Target volume per atom for NbNiSi (half-Heusler), varying the pressure

Target: a volume per atom of 14.27 Å³ for NbNiSi (half-Heusler), within 0.02 Å³, to be reached by adjusting the pressure. Runs use LDA in GPAW 26.7.0. The settings open to us are limited to 0, 1.5, 3, 4.5 and 6 GPa.

At 0 GPa the result is 14.38 Å³. Pressure lowers the volume per atom. With the current value too high, that points to 3 GPa, which gives 14.18 Å³. Following a straight line through the last two runs, about 1.7 GPa should hit the target. At 1.5 GPa, the nearest setting available, the result is 14.28 Å³. The search ends with this run, as the result lies within the tolerance.